An elastic constant C13 of 54.3 GPa, with a tolerance of 2.0 GPa, is to be found among 12 crystals that contain calcium. Each candidate is calculated separately with PET-MAD-S 1.6+D3(BJ) in UPET. From earlier calculations, volume per atom is available for every candidate and is given in the table below.

```
candidate,structure,volume per atom (Å³)
CaHfS3,R32,23.07
CaIn2Se4,I-4,28.59
CsRb4Ca2As3,I4/mmm,35.80
CaZrS3,R32,23.51
BaSrCa2N2Cl2,R3m,21.62
SrCa2AsN,P4/mmm,22.59
Ca2BrCl3,P3m1,28.62
Ca2H2BrCl,P4mm,17.86
Cs5Ca2As3,I4/mmm,38.36
Sr2CaF6,P-3m1,15.17
SrCaI2F2,R-3m,27.44
CaMoN2,P6_3/mmc,11.12
```

The choice was guided by a trend seen in earlier results for crystals that contain calcium: a larger volume per atom mostly comes with a lower elastic constant C13.

For CaHfS3, taken as the first candidate, 56.5 GPa is obtained.

This is too high, so a crystal with a larger volume per atom is taken next: CaZrS3, with a volume per atom of 23.51 Å³. It gives 55.1 GPa.

With the target of 54.3 GPa matched within tolerance, the search ends at this crystal after two runs.